# Choosing the biaxial strain in the (001) plane at which TiTa (Cmmm) attains a required density

For TiTa (Cmmm), which biaxial strain in the (001) plane gives a density of 10.990 g/cm³, within 0.020 g/cm³? We answer this with calculations in VASP 6.6.1, using PBEsol. Runs are possible at 0, +1, +2 and +3 % and at no other settings.

The first run, at 0 %, gives 11.164 g/cm³. The current value is too high. It is known that stretching a crystal usually lowers its density, so the appropriate next step is +1 %, for which the value is 11.087 g/cm³. A linear estimate from the last two runs puts the target at roughly +2.3 %. We therefore run at +2 %, the closest available setting, and obtain 11.018 g/cm³. That was a move in the right direction, though not a large enough one. Going further, to +3 %, gives 10.943 g/cm³. No available setting meets the tolerance. The neighbouring settings +2 % and +3 % give results on either side of 10.990 g/cm³, and the closest is +2 %, at 11.018 g/cm³. Interpolating linearly between them, the target would be reached at roughly +2.4 %.